Among 8 crystals that contain niobium, is there one whose elastic constant C44 comes to 169 GPa, within 6 GPa? The elastic constant C44 of each candidate is worked out in turn, using RPBE in SIESTA 5.4.2. Previous calculations supply the volume per atom of all the candidates, gathered in the table below.

```
candidate,volume per atom (Å³)
NbGe2Sn (P-4m2),29.5
TaNbC2 (P4/mmm),11.4
TaNbAg2O6 (R3),13.0
TiNbCl6 (Fm-3m),28.7
Cs2TaNbO6 (P4/mmm),14.5
HfNbCl6 (Fm-3m),30.3
HfNbC2 (P4/mmm),12.1
Na2TaNbO6 (P4/mmm),12.8
```

Among crystals that contain niobium, a larger volume per atom has usually gone together with a lower elastic constant C44. That pattern steers the search. For NbGe2Sn, the first crystal calculated, the elastic constant C44 is 6 GPa. Since the value is below the target, a crystal with a smaller volume per atom comes next. TaNbC2, whose volume per atom is 11.4 Å³, yields 166 GPa. The search ends with TaNbC2, which gives 166 GPa and so meets the target, after two runs.